Using VASP 6.6.1 with PBE, we change the strain along [11-20] under uniaxial stress for NbRuB (P-62m) until its volume per atom lies within 0.01 Å³ of 12.41 Å³. You can run the calculation at -3, -1.5, 0, +1.5 and +3 %, but at no other setting.

A first calculation at 0 % yields 12.35 Å³. The value so far is too low. Since stretching a crystal usually gives it more volume, the next setting is +3 %, which gives 12.48 Å³. The linear estimate from the last two runs is about +1.4 %, so the next run is at +1.5 %, the closest available setting: 12.41 Å³. That meets the target 12.41 Å³ within the tolerance. Search complete after three runs.

Table of the runs described above, in the order made:

```
strain (%),volume per atom (Å³)
0,12.35
3,12.48
1.5,12.41
```